Calculations with PET-MAD-S 1.6, run in UPET, can tell us at which biaxial strain in its plane the mean nearest-neighbour distance of InSe (single layer) comes to 2.679 Å, within a tolerance of 0.002 Å. The calculations can only be carried out at a fixed set of settings, namely 0, +1, +2 and +3 %.

A first calculation at 0 % yields 2.652 Å.

With the current result too low, physics offers a clear hint: stretching a crystal usually moves its atoms apart. Following that hint, the search moves to +1 %, which gives 2.662 Å.

The last two points, joined by a straight line, suggest about +2.7 %. So the next run is at +3 %, the nearest setting, with a result of 2.683 Å.

With the target caught between +1 % and +3 %, a run at +2 % comes next. The result is 2.672 Å.

Two adjacent settings, +2 % and +3 %, produce results on opposite sides of 2.679 Å, but both are too far from it to count. The search therefore finds no suitable setting. The closest result belongs to +3 %, at 2.683 Å, and linear interpolation between the two puts the target near +2.6 %.